For 9 crystals of the CsCl type that contain nickel, CHGNet 0.3.0 calculations in the chgnet package determine the density one crystal at a time until one matches 6.334 g/cm³ within 0.100 g/cm³.

The mean atomic mass is available in advance for every candidate and appears in the table below.

```
candidate  mean atomic mass (u)
NiRu                         80
BeNi                         34
MnNi                         57
ZnNi                         62
TiNi                         53
FeNi                         57
AlNi                         43
NiSn                         89
GaNi                         64
```

Among crystals of the CsCl type that contain nickel, a higher mean atomic mass mostly goes with a higher density, according to earlier results. The search uses this to pick candidates.

We start with NiRu, whose density comes out as 10.538 g/cm³. Since the value is too high, we move to a lower mean atomic mass and calculate BeNi (34 u), which yields 6.380 g/cm³. That matches the target of 6.334 g/cm³ within the tolerance, and the search ends after two runs.